Question: which of 12 crystals of three elements reaches an effective electron mass of 0.267 mₑ, within 0.020 mₑ? I compute candidates one by one using r2SCAN+D3(BJ) in VASP 6.6.1. I used structures that had already been relaxed with PBEsol.

I start from the minimum direct gaps of the candidates, which earlier calculations provide:

| candidate | structure | minimum direct gap (eV) |
|---|---|---|
| Sn3PbO8 | Cmmm | 0.721 |
| Al5Sb4As | R3m | 0.801 |
| Mg3Te2S | P-3m1 | 1.889 |
| Zn2AsI | R3m | 0.809 |
| Cd6TeSe5 | R3 | 1.089 |
| Mg2Zn3O5 | Imm2 | 2.114 |
| CsInSe3 | P2_1/c | 1.834 |
| Ga5As4P | R3m | 1.150 |
| SrCaO2 | Pnma | 3.725 |
| GaAlSb2 | Pmc2_1 | 0.813 |
| MgSiO3 | C2/m | 5.484 |
| CdSnO3 | R32 | 1.187 |

For crystals of three elements, earlier results show minimum direct gap and effective electron mass mostly rising together: a larger minimum direct gap usually means a larger effective electron mass. I pick candidates accordingly.

First, CdSnO3: 0.185 mₑ.

The result is below the target. Next is Mg3Te2S, whose minimum direct gap is larger at 1.889 eV. It gives 0.266 mₑ.

This crystal fits the requirement. Search complete.